### Finding the biaxial strain in the (10-10) plane at which Mg2Pt (P6_222) reaches a target mean nearest-neighbour distance

For Mg2Pt (P6_222), I determine with PET-OMat-S calculations in UPET 0.3.1 the biaxial strain in the (10-10) plane at which the mean nearest-neighbour distance comes to 2.7568 Å within 0.0020 Å. I could only run calculations at -2, -1, 0, +1 and +2 %, so the answer is restricted to these settings.

My first run, at −2 %, gives 2.7117 Å.

At this point my result was too low. It is known that stretching a crystal usually moves its atoms apart, so the next setting I chose was 0 %, and it yielded 2.7466 Å.

A linear estimate from the last two points gives about +0.6 %. I therefore run at +1 %, the nearest available setting, and get 2.7530 Å.

The last two runs, joined by a straight line, put the target at roughly +1.6 %. At +2 %, the nearest available setting, I find 2.7574 Å.

The result agrees with 2.7568 Å within the tolerance, which concluded the search. In total I made four runs.